At which pressure does the band gap of CuI (zinc blende) reach 1.28 eV, give or take 0.01 eV? Calculations with LDA in VASP can answer that. The choice is limited to the settings that can actually be calculated, namely 0, 0.5, 1 and 2 GPa.

At 2 GPa, the first calculation comes out at 1.36 eV. The opening run sat at one end of the range of settings, and its value was too high. With only one direction left to explore, we move to 0.5 GPa, which produces 1.29 eV. That is close enough, and the search ends.